Tuning the mean nearest-neighbour distance of ScN (rock salt) by biaxial strain in the (110) plane

Using VASP 6.6.1 and OFR2, a series of runs was performed on ScN (rock salt) to locate the biaxial strain in the (110) plane at which its mean nearest-neighbour distance equals 2.2263 Å within 0.0010 Å. Only the following settings can be computed: -0.75, 0, +0.75 and +1.5 %.

The search begins at 0 %, where the result is 2.2430 Å. So far the value is too high. It is known that stretching a crystal usually moves its atoms apart. The search therefore continues with -0.75 %, and the result is 2.2262 Å. This agrees with the target of 2.2263 Å within the tolerance, and the search ends after two runs. Between the runs, interpolation gives about -0.746 % as the setting for precisely 2.2263 Å.